The aim was to find the pressure for which the shortest interatomic distance of BaS (rock salt) equals 3.182 Å to within 0.007 Å. To this end, PBE calculations were run with the unnamed code. No runs can be carried out except at -2, -1, 0, 0.3, 0.7, 1.5, 3, 5, 7.5 and 10 GPa.

A first calculation was made at -1 GPa, yielding 3.242 Å. A value that is too high has been obtained up to this point. Since pressure usually brings the atoms closer together, the setting 3 GPa is selected next, and the result is 3.148 Å. Drawing a straight line through the last two points yields about 1.55 GPa for the target. The next run was therefore performed at 1.5 GPa, giving 3.179 Å. The target of 3.182 Å is thus met within the tolerance, and the search is ended after three runs.